Which of 10 crystals of space group I4/mmm has a band gap of 5.22 eV, within 0.20 eV? I calculate the band gap with HSE06@PBE in GPAW 26.7.0, one candidate at a time. Before these calculations, I relaxed the crystal structures with r2SCAN.

The candidates and their known mean atomic mass are as follows.

```
candidate	mean atomic mass (u)
Na2HgO2	55.7
Y2MgO4	38.0
Li3Bi	57.4
CsAuI3	142.1
Sr2HfO4	59.7
Cs2AgBiI4Br2	125.0
Na2HgS2	62.1
LuYCl2F4	51.3
Ba2SrCaZr4O12	48.0
Na2HgSe2	80.9
```

The choice follows what earlier results show for crystals of space group I4/mmm, namely that the band gap tends to fall as the mean atomic mass rises.

1. First I calculate Cs2AgBiI4Br2 and get 1.59 eV.
2. Too low, so I move to a lower mean atomic mass and pick Na2HgS2 (62.1 u). The result is 2.53 eV.
3. Since this falls short, the next candidate should have a lower mean atomic mass. I choose Ba2SrCaZr4O12, at 48.0 u, and get 5.10 eV.

This crystal meets the target, and I end the search.